This search determines the biaxial strain in the (001) plane that brings the strain normal to the plane of WP2 (Cmc2_1) to -1.356 %, within 0.100 %. Calculations use MS-B86bl and are performed in VASP. Runs are available only at the following settings: -2, -1, +1 and +2 %.

At -1 %, the calculated value is 0.695 %.

The current result is too high. It is known that a crystal that is stretched in a plane usually gets thinner across it. Accordingly, +1 % is chosen next. Result: -0.658 %.

The last two results, joined by a straight line, put the target near +2.0 %. The run is made at +2 %, the closest available setting, and gives -1.287 %.

The result agrees with the target of -1.356 % within the tolerance. The search is complete after three runs.